Target: minimum direct gap of 0.406 eV, tolerance 0.040 eV, among 11 crystals of space group Cm that contain selenium. Minimum direct gap is computed per candidate, using PBE in Quantum ESPRESSO.

For each candidate, formation energy is already known from earlier calculations:

```
candidate    formation energy (eV/atom)
AlGa3Se6                         -0.551
Zn6Se5S                          -0.713
Ge2SnTe2Se                       -0.188
Cd3HgSe2S2                       -0.509
Zn4TeSeS2                        -0.662
ZnCd3Te2Se2                      -0.537
MgCd7Te5Se3                      -0.568
Mg2Cd2TeSe3                      -0.853
Pb6Se5S                          -0.489
Zn2CdSe2S                        -0.688
Mg6Se5S                          -1.282
```

Earlier results on crystals of space group Cm that contain selenium show a trend: where formation energy is higher, minimum direct gap is mostly smaller. Candidates are chosen with this in mind. Starting with Cd3HgSe2S2, the minimum direct gap comes out as 0.267 eV. Result too low. Next candidate MgCd7Te5Se3, formation energy -0.568 eV/atom, lower than before. Result 0.584 eV. The result is above target, so ZnCd3Te2Se2, with a higher formation energy of -0.537 eV/atom, is next. It gives 0.400 eV. Match found after three runs: this is the crystal that was sought.